### Adjusting thickness of a film with (100) faces to reach a chosen electron affinity in SnO2 (rutile)

The electron affinity of SnO2 (rutile) should come to 6.98 eV (tolerance 0.02 eV). The thickness of a film with (100) faces is varied, and each setting is calculated with PBE+D3(BJ) in CP2K. We can set up runs at 4.8, 7.2, 9.7 and 12.1 Å and at no other setting.

Run 1, at 9.7 Å, yields 6.87 eV. The value is below the target. To learn the direction, 4.8 Å is tried next and gives 6.57 eV. The last step went the wrong way. On the other side, at 12.1 Å, the value is 6.97 eV. This meets the target of 6.98 eV. Search ends.